**Tuning the density of La2NiO4 (I4/mmm) by biaxial strain in the (001) plane**

Using MACE-MPA-0 in MACE 0.3.16, we search for the biaxial strain in the (001) plane that gives La2NiO4 (I4/mmm) a density of 7.003 g/cm³, within 0.010 g/cm³. Calculations were possible only at -1, 0, +1 and +2 %.

The search begins at +2 %, with a result of 6.838 g/cm³. The value so far is too low. Since stretching a crystal usually lowers its density, the next setting should lie on the side that corrects this, so we try 0 %, which gives 6.997 g/cm³. Since the result now agrees with the target within the tolerance, no further runs are needed.